**Worked example: searching crystals that contain copper for a target minimum direct gap**

Let us find, among 11 crystals that contain copper, one whose minimum direct gap is 1.83 eV within 0.07 eV. We calculate the candidates one by one with revPBE+D3(BJ) in CP2K. Before these calculations, the crystal structures had been relaxed with PBEsol. For every candidate the mean atomic mass is already known. Here it is:

```
candidate   structure  mean atomic mass (u)
Al3Cu2AgO6       C2/m                  34.3
AlIn2Cu3O6       C2/m                  45.3
GaCu2BS4          I-4                  42.0
GaCu2BTe4         I-4                  89.8
La4InCuO8        C2/m                  61.6
AlGaCu2O4       P-3m1                  36.0
CuAgS            Cmcm                  67.8
Na2Cu2TeO6       C2/m                  36.1
GaCu2BSe4         I-4                  65.4
La4AlCuO8        C2/m                  55.3
La4GaCuO8        C2/m                  58.4
```

This trend holds for crystals that contain copper in earlier results: a higher mean atomic mass mostly comes with a smaller minimum direct gap. It helps us decide which candidate to try.

As a first try we take La4AlCuO8. The calculated minimum direct gap is 0.39 eV. Since the result is too low, Al3Cu2AgO6 comes next. Its mean atomic mass of 34.3 u is lower. The calculation gives 2.13 eV. A straight line through the last two results puts the target at a mean atomic mass of about 37.9 u. Of the remaining candidates, Na2Cu2TeO6 comes nearest (36.1 u), and it gives 2.12 eV. That's above the target. Next is GaCu2BS4, whose mean atomic mass is higher at 42.0 u, and it gives 1.85 eV. This crystal meets the target, and we have found it after four runs.